## Searching crystals of space group Cm for a given band gap

Among 12 crystals of space group Cm we look for a crystal whose band gap is 1.238 eV to within 0.070 eV. Each candidate is calculated separately with PBE+D3(BJ), using CP2K. The structures used here come from an earlier relaxation with PBEsol.

Known mean atomic masses of the candidates:

```
candidate        mean atomic mass (u)
Al2GaIn2Sb5                        96
Al2AsP                             40
AlGa4SbAsP3                        60
In5As2P3                           82
ZnAl4CdO8                          30
InAu                              156
Ga3InO6                            42
Ga5As2P3                           59
Al2GaIn2As5                        73
Hg5Te4Se                          159
SiGe3Sn2                           81
Al3Ga2In4Sb3As6                    83
```

For crystals of space group Cm, earlier results suggest that a higher mean atomic mass usually comes with a smaller band gap, so the choice follows that trend.

The search begins with Ga3InO6, and the result is 1.686 eV. A candidate with a higher mean atomic mass should bring the value down. The next one is Al2GaIn2As5, whose mean atomic mass is 73 u, and it gives 0.594 eV. From a linear estimate, the target corresponds to a mean atomic mass of roughly 55 u. We therefore calculate Ga5As2P3, whose mean atomic mass of 59 u is nearest to this, and obtain 1.217 eV. This matches the target of 1.238 eV within the tolerance. The crystal sought has been found.